Target minimum direct gap of TaSbO5 (Pm): scan over strain along [010] under uniaxial stress

Calculations with AM05 in ABINIT were run for TaSbO5 (Pm) to find the strain along [010] under uniaxial stress giving a minimum direct gap of 1.072 eV, within 0.030 eV. Before these calculations, the structures were relaxed with PBE. Only the settings 0, +1.2, +2.4 and +3.6 % were accessible to the calculations.

Starting at 0 %, the calculation returned 1.729 eV. The opening run sat at one end of the range of settings, and its result was too high. That left settings on one side only, and the run at +2.4 % that followed gave 1.274 eV. Drawing a straight line through the last two results gave about +3.5 % for the target. The run at +3.6 %, the nearest possible setting, gave 1.065 eV. With this result inside the tolerance, the search was complete after three runs.